For GeSnSe4 (single layer), the question was which biaxial strain in its plane would bring the minimum direct gap to 0.50 eV, within 0.01 eV. Runs with PBE in VASP were made to settle it. Only 0, +0.8, +1.6 and +2.4 % were open to calculation, so the answer had to be chosen from among these values.

The first run, at +0.8 %, gave 0.46 eV. The value was too low. Since one run could not tell us the direction, we tried +1.6 % next and obtained 0.49 eV. At +1.6 %, the value of 0.49 eV met the target, and two runs had been needed in all.